SiS2 (Ibam): pressure required for a given shortest interatomic distance

The pressure is sought at which SiS2 (Ibam) has a shortest interatomic distance of 2.125 Å (tolerance 0.002 Å). Runs are done with PBEsol in the unnamed plane-wave code. Runs can only be made at the following settings: 0, 0.9, 2.1, 4.5, 9 and 15 GPa.

At 15 GPa, the first calculation yields 2.102 Å. Status: the value is too low. It is known that pressure usually brings the atoms closer together. Setting 2.1 GPa lies on the side this indicates, and its result is 2.132 Å. A straight line through the two latest points meets the target near 5.11 GPa, so 4.5 GPa is chosen. Result: 2.125 Å. This agrees with the target within tolerance, which ends the search.